Which of 9 crystals of four elements has a shear modulus of 20 GPa, within 5 GPa? The shear modulus is calculated with PET-OMat-S in UPET 0.3.1 for one candidate at a time.

From earlier calculations, the mean nearest-neighbour distances of the candidates are as follows.

| candidate | structure | mean nearest-neighbour distance (Å) |
|---|---|---|
| ZnCdHg4S6 | Cm | 2.49 |
| Hf4Nb2C3N3 | Pm | 2.24 |
| CdNiSi2O6 | C2/c | 1.74 |
| Cd3HgSe2S2 | Pm | 2.61 |
| Zr2CrMo5N8 | P2/m | 2.16 |
| Si4GePbN8 | Pm | 1.78 |
| TiIr2WO8 | Immm | 1.99 |
| V3Co4NiSi4 | Pm | 2.32 |
| Al6Sb2As3P | Pm | 2.49 |

The choice of candidates rests on earlier results for crystals of four elements: in these, a larger mean nearest-neighbour distance usually comes with a lower shear modulus.

1. For Zr2CrMo5N8, the first candidate, the calculated shear modulus is 171 GPa.
2. Since the value is too high, Cd3HgSe2S2 is chosen next for its larger mean nearest-neighbour distance of 2.61 Å. It yields 15 GPa.

The result agrees with 20 GPa within the tolerance, which identifies this crystal as the one sought.